# Selecting among crystals of three elements by density of states near the Fermi level

This section identifies which of 11 crystals of three elements reaches a density of states near the Fermi level of 0.611 states/eV per atom to within 0.010 states/eV per atom. Each candidate is calculated in turn with PBE in CP2K. The crystal structures had been relaxed with r2SCAN+D3(BJ) before these calculations. The mean atomic mass, known beforehand for all candidates, is given in the table below.

| candidate | mean atomic mass (u) |
|---|---|
| NbPtTe4 (P2/m) | 133.06 |
| Sn2CS2 (I4/mmm) | 62.71 |
| TaPtS4 (P2/m) | 84.05 |
| ZrTaS4 (P2/m) | 66.74 |
| NbPtSe4 (P2/m) | 100.64 |
| TaPtSe4 (P2/m) | 115.32 |
| TaSnSe4 (P2/m) | 102.59 |
| ZrTaSe4 (P2/m) | 98.01 |
| NbPtS4 (P2/m) | 69.37 |
| TaSnS4 (P2/m) | 71.32 |
| ReSeS (P-3m1) | 99.08 |

Earlier results for crystals of three elements link a higher mean atomic mass to a higher density of states near the Fermi level in most cases, and the candidates are chosen accordingly. The calculation begins with ZrTaSe4 and yields 0.380 states/eV per atom. This is below the target, so a crystal with a higher mean atomic mass is next: TaPtSe4, with 115.32 u. It gives 0.522 states/eV per atom. A straight line through the two most recent results meets the target at a mean atomic mass near 126.17 u. The nearest remaining candidate, NbPtTe4 with 133.06 u, gives 0.616 states/eV per atom. This matches the target of 0.611 states/eV per atom, so the search ends with this crystal.